The question is simple to state: what biaxial strain in the (010) plane gives Ga2O3 (C2/m) a band gap of 2.34 eV, to within 0.01 eV? Calculations with PBE in CP2K provide the answer. Before these calculations, I relaxed the crystal structures with PBEsol. I can only run the calculation at the following settings: -3, -2, -1 and 0 %.

I start with a run at 0 % and obtain 2.24 eV. Since I began at an extreme setting and the value was too low, every remaining candidate lies on one side of it. I therefore move to −1 % and obtain 2.34 eV. This result lies within the tolerance of the target value, so no further run is needed.